We want to find the pressure that brings the volume per atom of ZnHgSeS (R3m) to 23.439 Å³, within 0.060 Å³. The volume per atom is calculated with Stillinger-Weber, using LAMMPS. Runs are possible at 0, 1, 2 and 4 GPa and at no other setting.

Starting at 0 GPa, the calculation gives 23.769 Å³.

The value so far is too high. Since pressure lowers the volume per atom, the next run moves to 1 GPa, which gives 23.427 Å³. That result is close enough to 23.439 Å³, and the search stops.